Substitution energy screening across silicon-doped crystals that contain bismuth

Question: which of 9 silicon-doped crystals that contain bismuth has a substitution energy of 0.98 eV, within 0.08 eV? Substitution energy was calculated one candidate at a time with PET-OMat-S in UPET. Each candidate already has a calculated distance to the site's neighbours from earlier work. These are the values:

| candidate | crystal structure | defect | mean distance to neighbours (Å) |
|---|---|---|---|
| AlInBiAs | R3m | Si-doped, cell of 28 atoms | 2.5762 |
| Ga4BiSb3 | P-4m2 | Si-doped, cell of 32 atoms | 2.7096 |
| In2BiSb | – | Si-doped, sheet, cell of 24 atoms | 2.8645 |
| Ba2TaBiO6 | R-3 | Si-doped, cell of 40 atoms | 2.2658 |
| BiSbTe2Se | – | Si-doped, sheet, cell of 20 atoms | 2.8919 |
| Ti4Bi2O11 | C2/m | Si-doped, cell of 34 atoms | 2.2280 |
| AlIn3BiAs3 | Amm2 | Si-doped, cell of 32 atoms | 2.5524 |
| CuBi | NiAs type | Si-doped, cell of 32 atoms | 2.5356 |
| Ag4SnBi | F-43m | Si-doped, cell of 24 atoms | 3.3792 |

In silicon-doped crystals that contain bismuth, the distance to the site's neighbours and substitution energy have mostly moved together in earlier results: a larger distance to the site's neighbours, a higher substitution energy. That is used to pick the next candidate.

The calculated substitution energy of Si-doped Ba2TaBiO6, the first candidate, is -2.03 eV. The result is too low. Si-doped Ag4SnBi, whose distance to the site's neighbours is 3.3792 Å and so larger, gives 0.93 eV. That is close enough to 0.98 eV to be within the tolerance, so this crystal is the one sought.